We wish to identify which of 12 crystals of three elements comes within 0.020 Å of a mean nearest-neighbour distance of 3.058 Å. Each candidate is calculated separately in GPAW with PBE. We already know the mean atomic mass of all candidates. It is listed below.

| candidate | structure | mean atomic mass (u) |
|---|---|---|
| LiAg3I4 | C2/m | 104.8 |
| ZrTiS4 | Pc | 44.6 |
| SiPbO3 | R32 | 56.7 |
| LiCuPt | Imma | 88.5 |
| ZrSi3Ge4 | Cm | 58.2 |
| PdWGe2 | P2_1 | 108.9 |
| HgPb2Te3 | Immm | 166.3 |
| SrCdSi3 | I4mm | 56.9 |
| SiGe2Sn | P3m1 | 73.0 |
| Si3Ge4Sn | R3m | 61.7 |
| Hf4Si3Ge | P2/m | 108.9 |
| NiPtSn2 | P-3m1 | 122.8 |

It helps to know a trend seen in earlier results for crystals of three elements: a higher mean atomic mass usually comes with a larger mean nearest-neighbour distance. We rely on this trend when picking candidates.

The first candidate is SrCdSi3, with a calculated mean nearest-neighbour distance of 2.710 Å.

Because this is too low, the next run is for LiAg3I4, a crystal with a higher mean atomic mass (104.8 u). It yields 3.056 Å.

This crystal therefore meets the target of 3.058 Å, and the search is complete. It took two runs.